## Tuning the work function of TaNbCN (R3m) through the thickness of a film with (11-20) faces

Calculations with CP2K, using PBE, are employed to determine the thickness of a film with (11-20) faces at which the work function of TaNbCN (R3m) equals 3.93 eV to within 0.01 eV. The geometries used here are those obtained from an earlier relaxation with PBEsol. Calculations are, however, available only at 4.7, 6.3, 7.8 and 9.4 Å, so the answer must be drawn from these settings alone.

At 6.3 Å, the calculation yields 3.96 eV. To learn how the value responds, a second calculation is carried out at 9.4 Å, the first having come out too high. It yields 3.93 eV. This agrees with the target of 3.93 eV to within the tolerance, and the search ends after two runs.